The question for SrAg2Si2 (I4/mmm) is which biaxial strain in the (001) plane gives a strain normal to the plane of −1.7 % within 0.2 %. Runs with r2SCAN in VASP settle it. The available runs cover -2, -1, +1 and +2 % and no other settings.

A first run at −1 % yields 0.8 %. The current result is too high, and a crystal that is stretched in a plane usually gets thinner across it. The search accordingly continues with +1 % and obtains −0.8 %. A straight line through the last two runs reaches the target at about +2.1 %. The nearest available setting is +2 %, which gives −1.7 %. The result is close enough to −1.7 %, and no further runs are needed.